## Films that contain aluminium: locating a crystal by its electron affinity

Among 12 films that contain aluminium, I searched for an electron affinity of 3.143 eV within 0.040 eV, running LDA in CP2K 2026.2 for one candidate at a time. The input structures are r2SCAN-relaxed.

Earlier calculations give the following band gaps for the candidates:

| candidate | crystal structure | film | band gap (eV) |
|---|---|---|---|
| Al5GaN6(10-10) | P31m | 9.4 Å | 2.90 |
| Al2GaB3N6(10-10) | P31m | 4.3 Å | 1.80 |
| Al2Ga3InSb6(010) | Cm | 13.1 Å | 0.61 |
| AlGa2As3(11-20) | P3m1 | 10.0 Å | 0.78 |
| Cs3AlF6(110) | Fm-3m | 9.8 Å | 4.77 |
| GaAlN2(11-20) | R3m | 4.7 Å | 1.31 |
| Sc3AlN4(010) | C2/m | 7.7 Å | 0.55 |
| AlGa4Sb5(100) | Imm2 | 4.4 Å | 1.02 |
| Al2GaInSb4(010) | Cm | 8.8 Å | 0.77 |
| Al2In2BP5(010) | Cm | 3.8 Å | 1.77 |
| Al2In3As5(11-20) | R3m | 8.4 Å | 1.14 |
| AlGaAsP(11-20) | P3m1 | 3.9 Å | 1.91 |

In films that contain aluminium, the band gap and electron affinity have mostly moved in opposite directions in earlier results: a larger band gap, a smaller electron affinity. That is used to pick the next candidate.

I started with Cs3AlF6(110). Result: 1.946 eV. Too low. Moving to a smaller band gap, I ran Al5GaN6(10-10) (band gap 2.90 eV) and got 3.125 eV. That is close enough to 3.143 eV to be within the tolerance, so this crystal is the one sought.